The aim here is to find the strain along [0001] under uniaxial stress at which the volume per atom of Mo2TeSe3 (P3m1) reaches 21.82 Å³, within 0.03 Å³. This is done with calculations using PET-MAD-S 1.6+D3(BJ) in UPET. Only a fixed set of settings is available for the runs, namely -1.5, -0.75, 0, +0.75 and +1.5 %.

The search starts at -1.5 %, where the result is 21.51 Å³. At this stage the value is too low. Since stretching a crystal usually gives it more volume, the search moved to -0.75 %, and the calculation there gave 21.65 Å³.

A straight line through the last two runs reaches the target at about +0.16 %. The nearest setting available is 0 %, which gives 21.83 Å³. This result is close enough to the target of 21.82 Å³, and the search stops after three runs.

For reference, the runs described so far are summarised below in the order in which they were done.

| strain (%) | volume per atom (Å³) |
|---|---|
| -1.5 | 21.51 |
| -0.75 | 21.65 |
| 0 | 21.83 |